Control of band gap in Rb2CdPbCl6 (P4/mmm) by pressure

For Rb2CdPbCl6 (P4/mmm), the pressure is sought at which the band gap equals 1.61 eV to within 0.02 eV. Each run uses HSE06@PBE in GPAW 26.7.0. The structures used here had been relaxed with PBEsol in a previous step. The available settings are limited to 0, 1.5, 3 and 4.5 GPa.

The search begins at 0 GPa, with a result of 1.81 eV. With the extreme setting already giving too high a value, only settings in one direction are left to test. Next is 1.5 GPa, with a result of 1.62 eV. The target value 1.61 eV is reached within the tolerance, which ends the search.